## Matching a required density within a set of crystals of space group P6/mmm

Among 10 crystals of space group P6/mmm, one with a density of 11.1 g/cm³ (within 0.3 g/cm³) is sought. Candidates are calculated one after the other with revPBE in the unnamed plane-wave code. The known values of mean atomic mass for all candidates are given in the following table.

| candidate | mean atomic mass (u) |
|---|---|
| Sc | 44.96 |
| Se | 78.97 |
| Be | 9.01 |
| Hf | 178.49 |
| B | 10.81 |
| Fe | 55.84 |
| P | 30.97 |
| Y | 88.91 |
| Ni | 58.69 |
| Zr | 91.22 |

Among crystals of space group P6/mmm, mean atomic mass and density mostly rise together according to earlier results. This trend was used to pick the next candidate.

Be was calculated first and gives 1.8 g/cm³. The value is too low. A candidate with a higher mean atomic mass, Zr at 91.22 u, was calculated next and yields 6.4 g/cm³. The linear estimate based on the last two points gives a mean atomic mass of about 175.22 u. Among the candidates not yet calculated, Hf is closest at 178.49 u. It gives 13.0 g/cm³. The search is concluded without a match. Based on the results so far and the selection rule used, the sought crystal should have a mean atomic mass between 91.22 u and 178.49 u, but none of the untried candidates falls in that range. The closest result, 13.0 g/cm³, was obtained for Hf.